Finding the pressure that gives TaNbC2 (P-6) a chosen lattice parameter a

For TaNbC2 (P-6), the question is which pressure gives a lattice parameter a of 5.3159 Å within 0.0040 Å. It is answered with PET-OMat-S calculations, run in UPET 0.3.1. For this question the available settings are 0, 2.5, 5, 7.5 and 10 GPa. No other values can be computed.

The search starts at 0 GPa, with a result of 5.3537 Å. It is known that pressure usually shortens the lattice parameters. As the value obtained so far is too high, the search moves to 5 GPa, and the result there is 5.3158 Å. This is within the tolerance of the target, so the search ends after two runs. Interpolated between the runs, the setting that gives exactly 5.3159 Å is close to 4.99 GPa.